Here I looked for the strain along [001] under uniaxial stress that gives ZnPt3 (Cu3Au type) a mean nearest-neighbour distance of 2.730 Å, allowing a deviation of 0.002 Å. All runs used PBEsol in GPAW 26.7.0. Keep in mind that we can only run the calculations at 0, +1, +2 and +3 %, so the answer has to be one of those settings.

At 0 %, the starting point, the result is 2.740 Å. Starting at an extreme setting has a useful consequence here: the value was too high, so every remaining candidate lies on the same side. The next run used +2 % and returned 2.719 Å.

A linear estimate from the last two runs suggests +1.0 %. I ran the nearest available setting, +1 %, and got 2.729 Å. This is close enough to the target of 2.730 Å, and the search ends after three runs.

So you can follow the steps, I have put all the runs in a table in the order they were made.

| strain (%) | mean nearest-neighbour distance (Å) |
|---|---|
| 0 | 2.740 |
| 2 | 2.719 |
| 1 | 2.729 |